# Lattice parameter b of Al2O3 (C2/m) tuned by share of O replaced by N

The question was at which share of O replaced by N the lattice parameter b of Al2O3 (C2/m) came to 2.9369 Å, within 0.0020 Å. This was answered by PET-OMat-S calculations in UPET. Runs were possible only at 0, 5.56, 8.33 and 16.67 %.

The first run, at 16.67 %, gave 2.9804 Å. The first run had used a setting at one end of the range, and its result was too high. Only settings on one side were left, so 5.56 % came next. It gave 2.9534 Å.

Right direction, too short a step. Continued to 0 %: 2.9379 Å. The result lay within the tolerance, so the search stopped there.